For TaSi (P6_3/mmc), the pressure is sought at which the lattice parameter c comes to 4.9536 Å, with a tolerance of 0.0020 Å. Each run uses r2SCAN as implemented in VASP 6.6.1. The available runs are restricted to the settings 0, 1.5, 3 and 4.5 GPa.

The first run, at 0 GPa, gives 4.9695 Å.

It is known that pressure usually shortens the lattice parameters. With the present value too high, the appropriate next setting is 3 GPa, and it gives 4.9398 Å.

A linear estimate from the last two runs places the target near 1.6 GPa. The closest setting available, 1.5 GPa, yields 4.9543 Å.

This meets the target within the tolerance, and the search is concluded.